## Setting the lattice parameter a of InTe (rock salt) through the pressure

This section determines, by calculation with r2SCAN in VASP 6.6.1, the pressure that gives InTe (rock salt) a lattice parameter a of 6.12 Å to within 0.01 Å. At settings other than 0, 1.5, 3 and 6 GPa, no runs could be done.

The calculation at 0 GPa serves as a starting point and gives 6.23 Å. It is known that pressure usually shortens the lattice parameters. With the current value too high, the search therefore moves to 1.5 GPa, where the result is 6.17 Å. A straight line fitted through the two latest points meets the target near 2.7 GPa. The closest setting available, 3 GPa, yields 6.12 Å. Since this value satisfies the tolerance, the search terminates after three runs.